### Determination of the pressure at which ZrTi5 (P-6m2) attains a target mean nearest-neighbour distance

The aim was to find the pressure at which the mean nearest-neighbour distance of ZrTi5 (P-6m2) reached 2.80 Å within 0.01 Å. This was determined from WC calculations in Quantum ESPRESSO. The grid of settings comprised 0, 5, 10 and 20 GPa only.

The search began at 0 GPa, where the value was 2.84 Å.
Because pressure usually brings the atoms closer together, and the result up to that point was too high, 10 GPa was chosen next. It gave 2.77 Å.
A linear estimate from the last two runs placed the target near 5.7 GPa, so the next run was made at 5 GPa, the closest available setting. It gave 2.80 Å.
This lay close enough to the target of 2.80 Å, and the search stopped after three runs.